### Selecting one of the crystals of space group C222 by its longitudinal speed of sound

The task is to find, among 8 crystals of space group C222, one with a longitudinal speed of sound of 6.831 km/s ± 0.100 km/s. Candidates are calculated one after another with PET-MAD-S 1.6 in UPET. Earlier calculations give the mean nearest-neighbour distance for every candidate, as the following table shows.

```
candidate,mean nearest-neighbour distance (Å)
Ti2NbGe6,2.6379
Ti2VGe6,2.6019
Sr2Au3PdGe4,2.7310
Ti2TaGe6,2.6391
Al3AsP2,2.3899
Ta2MoSi6,2.5525
WMo2Si6,2.5561
In8CuAu,2.7485
```

For crystals of space group C222, earlier results suggest that the mean nearest-neighbour distance and the longitudinal speed of sound mostly move in opposite directions. Candidates with a larger mean nearest-neighbour distance are therefore expected to have a lower longitudinal speed of sound.

We start with Ta2MoSi6. Its longitudinal speed of sound comes out as 6.688 km/s. Since the value is too low, the next crystal should have a smaller mean nearest-neighbour distance. The choice is Al3AsP2, at 2.3899 Å, and it yields 6.898 km/s. With this the search is complete. This crystal meets the target of 6.831 km/s within the tolerance.